### Which share of Se replaced by S gives Zn2TeSe (P-4m2) the desired density

For Zn2TeSe (P-4m2), we search for the share of Se replaced by S that gives a density of 4.98 g/cm³ within 0.02 g/cm³. The runs use Stillinger-Weber in LAMMPS. Calculations are available only at 0, 25, 50, 75 and 100 %.

Run one uses 75 % and gives 5.11 g/cm³.

The value lies above the target. A second run, at 50 %, gives 5.23 g/cm³ and shows the direction.

The direction was wrong. So we turn back and run at 100 %. It gives 4.98 g/cm³.

The target is reached within the tolerance. In total, three runs were made.